For 11 lanthanum-doped crystals that contain oxygen, a change in volume per atom of 4.20 % is sought, within 0.30 %. One candidate at a time is calculated, using SevenNet-l3i5 in SevenNet. Values of distance to the site's neighbours from earlier calculations are available for all candidates. They are shown here.

| candidate | crystal structure | defect | mean distance to neighbours (Å) |
|---|---|---|---|
| BaSrTi2O6 | Cm | La-doped, cell of 40 atoms | 2.76 |
| WO3 | P4/nmm | La-doped, cell of 32 atoms | 2.33 |
| CaH2CClO3 | C2/m | La-doped, cell of 32 atoms | 2.56 |
| Y2O3 | R-3c | La-doped, cell of 30 atoms | 2.44 |
| MgZnO2 | Cm | La-doped, cell of 32 atoms | 2.27 |
| ZrHfO4 | Cmmm | La-doped, cell of 24 atoms | 2.35 |
| Ba4Ta2O9 | P6_3/m | La-doped, cell of 30 atoms | 2.40 |
| BaTiO3 | R3m | La-doped, −1% biaxial strain in the (0001) plane, cell of 35 atoms | 2.79 |
| ScTaO4 | C2/c | La-doped, cell of 24 atoms | 2.45 |
| GdO | zinc blende | La-doped, cell of 32 atoms | 2.78 |
| MgZn2O3 | Cmc2_1 | La-doped, cell of 24 atoms | 2.28 |

It has been found for lanthanum-doped crystals that contain oxygen that, where the distance to the site's neighbours is larger, the change in volume per atom is mostly smaller. This guides the search.

1. First, La-doped BaSrTi2O6 is calculated. The result is -0.72 %.
2. The result is too low. A smaller distance to the site's neighbours is therefore sought. La-doped Y2O3 is chosen (2.44 Å), and it gives 1.40 %.
3. Too low a value is found. Next comes La-doped MgZnO2, whose distance to the site's neighbours is smaller, at 2.27 Å. The result is 4.10 %.

This is the crystal that was looked for, and the search ends.